At which thickness of a film with (11-20) faces does the mean nearest-neighbour distance of LiBC (P6_3/mmc) reach 1.7308 Å, within 0.0030 Å? Answered by PBE calculations in Quantum ESPRESSO 7.5. Choice of setting is restricted to 4.1, 5.5, 6.9 and 8.2 Å.

Run 1, at 8.2 Å, gives 1.7500 Å. Value too high at the extreme setting of the first run. That leaves settings on one side only. Next: 5.5 Å, giving 1.7067 Å. The results at 5.5 Å and 8.2 Å straddle the target. 6.9 Å lies between and gives 1.7323 Å. This is within tolerance, and the search ends after three runs.

Below is every run from this text, in run order.

```
thickness (Å),mean nearest-neighbour distance (Å)
8.2,1.7500
5.5,1.7067
6.9,1.7323
```